In this example we ask which of 13 crystals that contain indium has a maximum zone-centre phonon frequency without LO shift of 541.4 cm⁻¹, within 20.0 cm⁻¹. The maximum zone-centre phonon frequency without LO shift is calculated for one candidate at a time, using r2SCAN in the unnamed code.

For each candidate, the bulk modulus is known from earlier calculations and is shown below.

| candidate | structure | bulk modulus (GPa) |
|---|---|---|
| LaInCu2O4 | C2/m | 119.14 |
| GaIn2Sb2As | Imm2 | 49.90 |
| ZnIn2 | fluorite | 49.95 |
| GaIn2BiO6 | R3 | 169.14 |
| Sc2AlInO6 | R3 | 197.02 |
| ScInN2 | P4/mmm | 198.30 |
| AlInAsP | Pmm2 | 72.53 |
| Li2LuInO4 | I-4m2 | 101.71 |
| ScIn2Cu3O6 | C2/m | 142.10 |
| InAg3 | Cu3Au type | 90.71 |
| ScAl2In3N6 | P31m | 161.86 |
| TaInO4 | P2/c | 190.38 |
| ScGaIn2O6 | P-6m2 | 182.49 |

Within crystals that contain indium, earlier results show that the maximum zone-centre phonon frequency without LO shift is mostly higher when the bulk modulus is higher. This observation guides the choice that follows. We begin with ZnIn2. Its maximum zone-centre phonon frequency without LO shift comes out as 136.7 cm⁻¹. The result falls short of the target. Following the rule of thumb, we move to a higher bulk modulus and calculate ScIn2Cu3O6, whose bulk modulus is 142.10 GPa. The result is 677.6 cm⁻¹. Assuming a straight line through the two most recent points, the target should correspond to a bulk modulus of about 118.90 GPa. We therefore calculate LaInCu2O4, whose bulk modulus of 119.14 GPa is closest, and obtain 663.9 cm⁻¹. The result lies above the target. We therefore turn to Li2LuInO4, which has a lower bulk modulus of 101.71 GPa, and obtain 539.6 cm⁻¹. Since the value lies within the tolerance, this is the crystal we set out to find. In total the search required four runs.